Here the aim is to adjust the thickness of a film with (110) faces until the ionisation energy of LiPN2 (I-42d) comes within 0.02 eV of 5.95 eV. Each run is a calculation with PBE in VASP. It should be kept in mind that runs are possible at 4.8, 6.4, 8.1 and 9.7 Å and at no other settings.

Our starting point is 8.1 Å, which gives 6.07 eV. The result exceeds the target. With only one point, the right direction is unknown, so a second calculation follows at 9.7 Å. It gives 6.08 eV. The change went the wrong way. A run on the other side, at 4.8 Å, yields 5.69 eV. The target lies between the results at 4.8 Å and 8.1 Å, so we next try 6.4 Å, which lies between them. It gives 5.95 eV. Since this value is close enough to the target of 5.95 eV, the search is complete. It took four runs.